Goal: find, among 15 crystals that contain silicon, one with a band gap of 1.87 eV (±0.09 eV). Each candidate is calculated in turn with PW91 in FLEUR. The crystal structures used here were relaxed with PBEsol first.

The table gives the mean atomic mass, known beforehand for all candidates.

```
candidate       structure  mean atomic mass (u)
Ti3NbSi3Ge             Pm                    49
SiC                P6_3mc                    20
SiGe3O8              Immm                    31
Mo2Si2CN             Cmmm                    46
NbSi2              P6_422                    50
Ni2AuPtSi4             Pm                    78
Si7Sn               P-4m2                    39
Mg2Si        antifluorite                    26
Ti2Pt2SiGe            R3m                    98
HfSi4C5               I-4                    35
Pd2Pt2Si3Ge            Pm                    95
Lu2NiSi3            P-6m2                    82
Hf2CuAuSi4          P-4m2                    91
TiSiC2                R3m                    25
ZrSiC2             P6_3mc                    36
```

Among crystals that contain silicon, those with a higher mean atomic mass have mostly had a smaller band gap in earlier results. That guides which candidate to try. Starting with Ti2Pt2SiGe: 0.90 eV. Too low. A lower mean atomic mass should help, so the next candidate is Lu2NiSi3, with a mean atomic mass of 82 u. It gives 0.00 eV. Lu2NiSi3 breaks the rule of thumb and moves away from the target. The mean atomic mass isn't everything. As the value fell short of the target, SiC, whose mean atomic mass is lower at 20 u, was calculated next and gave 2.26 eV. Joining the last two results by a straight line, the target falls at a mean atomic mass of about 31 u. Next is SiGe3O8, at 31 u: 2.31 eV. That went against the rule of thumb: SiGe3O8 is further from the target, so more than the mean atomic mass matters. Since the value is too high, the next candidate is Ti3NbSi3Ge, whose mean atomic mass is higher (49 u). Result: 0.00 eV. A linear estimate from the last two points gives a mean atomic mass of about 34 u. HfSi4C5 (35 u) is nearest and gives 1.83 eV. It matches 1.87 eV, which ends the search after six runs.